# Which share of W replaced by Mo gives WN (WC type) the lattice parameter c we want?

At which share of W replaced by Mo does the lattice parameter c of WN (WC type) reach 2.94 Å, within 0.01 Å? I answer this with PET-OMat-S calculations in UPET. You can choose among 0, 25, 50, 75 and 100 %, since these are the settings at which runs can be done.

Starting at 75 %, I obtain 2.88 Å. The value is below the target. With a single run I cannot tell the direction, so I try 25 % next and get 2.92 Å.

The last step went the right way but not far enough, so I go further, to 0 %. This gives 2.94 Å. This is within the tolerance of the target, so I stop here after three runs.